We search 12 crystals of three elements for a minimum direct gap of 2.653 eV, within 0.100 eV, and calculate the minimum direct gap for one candidate at a time with PW91 in SIESTA.

From earlier calculations, I already know the mean nearest-neighbour distance of every candidate:

| candidate | mean nearest-neighbour distance (Å) |
|---|---|
| LiLuO2 (I4_1/amd) | 2.212 |
| Li2HfN2 (P-3m1) | 2.117 |
| TlBiSe2 (R-3m) | 3.080 |
| Al3GaO6 (Cm) | 1.820 |
| Ga2InN3 (Cm) | 2.010 |
| TaNbO5 (I4mm) | 1.914 |
| ScAuO2 (R-3m) | 2.091 |
| Cd4HgSe5 (R3m) | 2.688 |
| BaCu2Se2 (I4/mmm) | 2.718 |
| TaNbO5 (Pmc2_1) | 1.867 |
| MgSiAs2 (I-42d) | 2.464 |
| Si2SnO6 (C222) | 1.676 |

Earlier results show a trend for crystals of three elements. When their mean nearest-neighbour distance is larger, their minimum direct gap is mostly smaller, so I let this guide the choice. We start with ScAuO2, whose minimum direct gap comes out at 2.160 eV. The value falls short of the target. We therefore try TaNbO5 (Pmc2_1), which has a smaller mean nearest-neighbour distance of 1.867 Å, and obtain 2.581 eV. We reach the target with TaNbO5 (Pmc2_1), which gives 2.581 eV, after two runs in total.